Matching a wanted mean nearest-neighbour distance across crystals of two elements

Sought among 10 crystals of two elements: a mean nearest-neighbour distance of 2.793 Å, within 0.020 Å. Candidates are calculated one at a time with WC in GPAW. Candidates and their known mean atomic mass:

```
candidate	structure	mean atomic mass (u)
SrCl2	Pnnm	52.8
MgTe	zinc blende	76.0
ScN	NiAs type	29.5
NbC	WC type	52.5
AlP	zinc blende	29.0
TiNb	CsCl type	70.4
PbCl2	rutile	92.7
MgPd	P4/mmm	65.4
SiC	wurtzite	20.0
TaNb	CsCl type	136.9
```

The search is guided by earlier results for crystals of two elements: where the mean atomic mass is higher, the mean nearest-neighbour distance is mostly larger as well.

The first candidate, TaNb, gives 2.842 Å. Above the target, so a lower mean atomic mass is tried next. PbCl2, at 92.7 u, gives 2.867 Å. The result for PbCl2 runs against the rule of thumb, showing that more than mean atomic mass matters. The search continues. To bring the value down, TiNb is calculated (mean atomic mass 70.4 u, lower): 2.794 Å. Match found after three runs: this crystal meets 2.793 Å within tolerance.